# Looking through crystals that contain magnesium for a given minimum direct gap

I looked for a crystal among 13 crystals that contain magnesium whose minimum direct gap is 0.79 eV, allowing 0.10 eV either way, using LDA in GPAW 26.7.0 on one candidate at a time. I used structures relaxed with PBEsol as input for these calculations. The mean atomic mass is already known for every candidate and is listed below.

```
candidate         mean atomic mass (u)
MgSnO2 (P2_1/m)                   43.8
MgTiO3 (R-3)                      24.0
Mg3CdF8 (C2/m)                    28.1
Mg3ZnO4 (Cmmm)                    25.3
MgHgTeSe (Pmm2)                  107.9
Mg2ZrSnO6 (I4/m)                  35.5
Mg3CdO4 (Amm2)                    31.2
MgZnSe2 (Cm)                      61.9
MgGeN2 (R-3m)                     31.2
MgSnO3 (R-3)                      38.2
MgSc2S4 (spinel)                  34.6
Mg2ZnO3 (I4/mmm)                  27.0
CaMg2As2 (P-3m1)                  47.7
```

For crystals that contain magnesium, earlier results suggest that the minimum direct gap is mostly smaller when the mean atomic mass is higher. I pick the next candidate with this in mind.

The first candidate is Mg2ZrSnO6, and its minimum direct gap comes out as 2.18 eV.

The result is too high. Next is MgZnSe2, whose mean atomic mass is higher at 61.9 u, and it gives 1.64 eV.

Going by a straight line through the last two results, the target lies near a mean atomic mass of 103.5 u. The closest remaining candidate is MgHgTeSe, at 107.9 u, which gives 0.38 eV.

This entry ends the search. Judging by the computed values and the rule I followed, the target crystal would need a mean atomic mass from 61.9 u to 107.9 u. I could not find an untried candidate within those bounds. Of all results, MgHgTeSe's 0.38 eV was the closest.